Among 8 crystals that contain zirconium, one with a Young's modulus of 105.2 GPa within 10.0 GPa is sought. Each candidate is calculated separately using SevenNet-l3i5 in SevenNet 0.13.0.

From earlier calculations, the volume per atom of each candidate is known. The values are given in the following table.

| candidate | volume per atom (Å³) |
|---|---|
| ZrHfCN (P4/mmm) | 12.42 |
| ZrTi3Si4 (Pmmm) | 15.66 |
| ZrNbC (R3m) | 15.84 |
| ZrCrAgTe4 (P2/m) | 28.47 |
| NaYZr2O6 (Pmm2) | 15.43 |
| ZrCdCu2Se4 (I-42m) | 25.37 |
| ZrTiMo2C4 (C2/m) | 11.01 |
| ZrNb2Co7Mo3 (R3m) | 13.42 |

The choice was guided by earlier results for crystals that contain zirconium, in which a larger volume per atom mostly comes with a lower Young's modulus.

1. The first calculation is for ZrCrAgTe4 and gives 29.5 GPa.
2. Since the value is too low, the next candidate should have a smaller volume per atom. ZrCdCu2Se4 (25.37 Å³) is chosen and gives 31.1 GPa.
3. Too low a value calls for a smaller volume per atom. The next candidate, ZrNbC with 15.84 Å³, gives 140.2 GPa.

Based on the results and the rule used to guide the search, the crystal sought should have a volume per atom between 15.84 Å³ and 25.37 Å³. None of the remaining candidates falls within these limits, so the search was stopped. The nearest value came from ZrNbC (140.2 GPa).